### Matching a target band gap within crystals of three elements

We search 9 crystals of three elements for a band gap of 1.41 eV within 0.10 eV, computing one candidate at a time with HSE06 in VASP. The structures come from an earlier relaxation with PBEsol, not with the method used here. For each candidate you already know the mean atomic mass, as listed here.

```json
[
  {"candidate": "GaInO3", "structure": "R3", "mean atomic mass (u)": 46.51},
  {"candidate": "KHS", "structure": "Pmc2_1", "mean atomic mass (u)": 24.06},
  {"candidate": "Al2InAs3", "structure": "P3m1", "mean atomic mass (u)": 65.59},
  {"candidate": "Ce2SnO6", "structure": "P-3m1", "mean atomic mass (u)": 54.99},
  {"candidate": "NaNbO3", "structure": "P4/mbm", "mean atomic mass (u)": 32.78},
  {"candidate": "Ta2Te2Se", "structure": "Pm", "mean atomic mass (u)": 139.21},
  {"candidate": "NaBH4", "structure": "P4_2/nmc", "mean atomic mass (u)": 6.31},
  {"candidate": "LaVO4", "structure": "I4_1/amd", "mean atomic mass (u)": 42.31},
  {"candidate": "GeSnO4", "structure": "P6_3", "mean atomic mass (u)": 42.56}
]
```

For crystals of three elements, previous calculations show that mean atomic mass and band gap mostly move in opposite directions. A higher mean atomic mass thus points to a smaller band gap, and we choose accordingly.

1. For NaNbO3, the first candidate, you obtain 2.93 eV.
2. The value is too high. Next is Al2InAs3, whose mean atomic mass of 65.59 u is higher, and the result is 1.69 eV.
3. Since the value exceeds the target, Ta2Te2Se comes next, with a higher mean atomic mass of 139.21 u. It gives 0.00 eV.

After three runs, the search stops. The results and the search rule put the mean atomic mass of the wanted crystal between 65.59 u and 139.21 u. No untried candidate falls in this window, so the search returns no crystal. Of all results, Al2InAs3 comes closest, with 1.69 eV.